We searched for the share of As replaced by Sb that brings the lattice parameter a of AlGaInAs3 (Pm) to 7.506 Å within 0.030 Å, calculating each setting with PBEsol in VASP. The available runs are restricted to 0, 33.3, 66.7, 83.3 and 100 %, and intermediate settings were not computed.

At 83.3 %, the starting point, the result is 7.597 Å. Since the value is too high and one run cannot tell which way to go, we checked 66.7 % as well and found 7.505 Å. The target, 7.506 Å, is thus reached within the tolerance after two runs, and the search ends.